A formation energy of -0.961 eV/atom, to within 0.100 eV/atom, is the aim of a search among 10 crystals that contain niobium. Candidates are calculated one at a time with PBE in VASP 6.6.1.

The table below gives the mean atomic mass, which is known beforehand for each candidate.

\begin{tabular}{lrr}
\hline
candidate & structure & mean atomic mass (u) \\
\hline
NbW2Mo2 & Cm & 130 \\
Sr2NbGaO6 & Fm-3m & 43 \\
NbV2Co4B7 & Cmcm & 36 \\
Nb2Ag2Se3O3 & R3 & 69 \\
Sr2NbSnO6 & P4/m & 48 \\
NbW3 & P2/m & 161 \\
Ta2NbBiO10 & Amm2 & 59 \\
NbCrO4 & Cmmm & 35 \\
HfTa2Nb4N7 & Cm & 72 \\
Nb8As5P3 & P1 & 76 \\
\hline
\end{tabular}

For crystals that contain niobium, a higher mean atomic mass has mostly been found together with a higher formation energy. The next candidate is chosen on this basis.

The search starts with NbCrO4, giving -2.373 eV/atom.

The value lies below the target. The next candidate, Nb8As5P3, has a higher mean atomic mass (76 u) and yields -0.806 eV/atom.

The last two results, joined by a straight line, suggest a mean atomic mass of about 72 u. Among those left, HfTa2Nb4N7 (72 u) is closest, and it gives -1.108 eV/atom.

The search was stopped after three runs. A mean atomic mass between 72 u and 76 u is indicated for the wanted crystal, but none of the remaining candidates lies in that interval. The nearest value, -1.108 eV/atom, was found for HfTa2Nb4N7.